Which of 12 crystals of space group P3m1 reaches a mean nearest-neighbour distance of 2.24 Å within 0.03 Å? We answer this by calculating each candidate in turn with MACE-MPA-0 in MACE. The following table lists the mean atomic mass, known beforehand for every candidate.

```
candidate   mean atomic mass (u)
Al5Ga5C6N2                  32.4
Cd8TeSe3S4                  87.0
ScAl3N4                     22.7
Al3As2P                     43.6
Zn2CdSnO4                   53.2
CuAgIrRu                   116.2
MgMn5Se3S3                  52.7
Si7Ge9                      53.1
HfNb4VN6                    57.1
ZrSiSnC                     62.5
Be2CdHgS4                   57.4
HfTi2SnO8                   43.4
```

Among crystals of space group P3m1, a higher mean atomic mass mostly goes with a larger mean nearest-neighbour distance, according to earlier results. The search uses this to pick the next candidate.

The search starts with HfNb4VN6 and yields 2.18 Å.

Too low. The next candidate, ZrSiSnC, has a higher mean atomic mass (62.5 u) and yields 2.31 Å.

The result exceeds the target. We therefore pick Be2CdHgS4, whose mean atomic mass is lower at 57.4 u, and obtain 2.23 Å.

That matches the target of 2.24 Å, and the search stops after three runs.